Selecting one of the crystals of space group R3m by its density

The question is which of the 10 crystals of space group R3m reaches a density of 5.4 g/cm³ within 0.1 g/cm³. Each candidate gets its own calculation with PBEsol in SIESTA 5.4.2. The candidates and their known mean atomic mass are as follows:

```
candidate	mean atomic mass (u)
AlCuSO	34.6
GaBP2	35.6
GaBAs2	57.6
Zn2TeSe	84.3
Ga3In4As6P	82.1
HfAgS2	87.6
Al3Ga4As7	63.2
GaBN2	27.1
Mg4TeSeS2	46.0
Zn3CdSe4	78.1
```

In crystals of space group R3m, mean atomic mass and density mostly rise together, according to earlier results. So a higher mean atomic mass points to a higher density. This guides the choice. The search starts with Mg4TeSeS2, whose density is 2.9 g/cm³. This is below the target. A candidate with a higher mean atomic mass is needed, and Zn2TeSe (84.3 u) is chosen. It gives 5.4 g/cm³. Zn2TeSe gives 5.4 g/cm³, which meets the target of 5.4 g/cm³. The search needed two runs.